A target band gap among crystals that contain magnesium

One of 10 crystals that contain magnesium is to be found whose band gap is 3.48 eV, to within 0.10 eV. PBEsol calculations in SIESTA 5.4.2 treat one candidate at a time. Earlier calculations give the mean nearest-neighbour distance of each candidate:

```
candidate,mean nearest-neighbour distance (Å)
MgPbS2 (P3m1),2.561
Mg5HgTe3Se2S (Cm),2.612
SrMg2FeH8 (P-3m1),1.771
MgHgTe10 (C2/m),2.864
MgZnO2 (R-3m),2.117
MgZnSi2O6 (Cm),1.711
Mg3ZnO4 (P-43m),1.988
Mg10GeBi (C2),3.079
Mg2Ge2SbAs2P (C2),2.466
MgTl (CsCl type),3.155
```

Earlier results for crystals that contain magnesium show that those with a larger mean nearest-neighbour distance mostly have a smaller band gap. This guides the choice.

MgHgTe10 is calculated first and gives 0.00 eV.

Too low, so next a crystal with a smaller mean nearest-neighbour distance: MgZnSi2O6, at 1.711 Å. It gives 3.52 eV.

With this result the target 3.48 eV is met, and this crystal is the answer.